### Crystals that contain aluminium with a specified longitudinal speed of sound

Problem: which of 14 crystals that contain aluminium has a longitudinal speed of sound of 10.31 km/s within 0.20 km/s? The longitudinal speed of sound is calculated one candidate at a time with PET-OMat-S in UPET 0.3.1. Values of mean nearest-neighbour distance for the candidates, from earlier calculations:

```
candidate,structure,mean nearest-neighbour distance (Å)
AlInB4N6,P3m1,1.633
Al5Mo,R32,2.723
Al3Ga2InAs5P,Cm,2.466
Al6PN5,P3m1,1.940
VAlC2,R3m,1.909
MnAl2W,P4/mmm,2.737
Ta5Al2C3,R-3m,2.318
ScZnAlSnN4,Pm,2.001
AlCuIr2,P3m1,2.604
Al4In4AsN7,P3m1,2.011
Nb8AlNi2Si,P422,2.584
Sc3AlSi,Pm-3m,2.695
AlCoCu,I4mm,2.458
Al8Cd2NiPt,P2/m,2.491
```

Earlier results for crystals that contain aluminium show that those with a larger mean nearest-neighbour distance mostly have a lower longitudinal speed of sound. This guides the choice of the next candidate.

Starting with AlCuIr2, the calculated longitudinal speed of sound is 4.91 km/s.

The value is below the target, which calls for a smaller mean nearest-neighbour distance. AlInB4N6, at 1.633 Å, gives 10.22 km/s.

The target of 10.31 km/s is met by AlInB4N6, at 10.22 km/s, after two runs.